At which biaxial strain in the (001) plane does the minimum direct gap of WMo3O12 (Pm) come to 2.080 eV, within 0.020 eV? I answered this with rev-vdW-DF2 calculations in VASP. Runs can be done at -1, 0, +1 and +2 % and at no other setting.

I started at 0 %, which gave 2.245 eV. The result lies above the target, but one run says nothing about the direction, so I added a run at +2 %. That gave 2.504 eV.

A straight line through the last two runs reaches the target at about -1.3 %. The nearest setting available is -1 %, and it gave 2.085 eV. Since this lies within the tolerance, no further runs were needed. The search took three runs in total.